**Search over biaxial strain in the (0001) plane for a target band gap of Mg2ZnO3 (P-3m1)**

For Mg2ZnO3 (P-3m1), the question was at which biaxial strain in the (0001) plane its band gap would equal 5.40 eV, within 0.02 eV. It was answered with G0W0@PBE calculations run in VASP. The structures used here had first been relaxed with LDA. The settings open to the runs were limited to -1.2, 0, +1.2 and +2.4 %.

At 0 %, the first result was 5.53 eV.

The value exceeded the target, and one run alone gave no direction. A run at +1.2 % followed and gave 5.39 eV. That value was close enough to 5.40 eV, and the search stopped there, having taken two runs.